AlFe3 (Fm-3m): finding the strain along [111] under uniaxial stress that gives a target volume per atom

This study searches for the strain along [111] under uniaxial stress that brings the volume per atom of AlFe3 (Fm-3m) to 11.15 Å³, to within 0.01 Å³, using PBEsol calculations in the unnamed code. Only the settings -3.6, -2.4, -1.2 and 0 % were available for the runs.

The search begins at 0 %, with a result of 11.34 Å³. At this point the result is too high. It is known that stretching a crystal usually gives it more volume. This points the search toward −1.2 %, where the value is 11.25 Å³. According to a straight line through the previous two runs, the target lies at about −2.5 %. At −2.4 %, the setting closest to this, the calculation gives 11.15 Å³. The result lies within the tolerance, and the search is complete after three runs.